To locate the strain along [0001] under uniaxial stress at which SiC (wurtzite) attains a minimum direct gap of 4.42 eV within 0.01 eV, we performed r2SCAN calculations in GPAW 26.7.0 at several settings. Only the settings -1.5, -1, -0.5 and 0 % are admissible in the runs, which means that the search proceeds over these values alone.

The search opens with a run at 0 %, which gives 4.49 eV. The extreme setting used in the first run produced a value that was too high, which leaves only one side of the range open. The run with −0.5 % follows and gives 4.45 eV. A linear estimate based on the two latest runs puts the target near −0.88 %. Running at −1 %, the nearest available setting, we obtain 4.42 eV. This lies within the tolerance around the target of 4.42 eV, so the search ends here after three runs.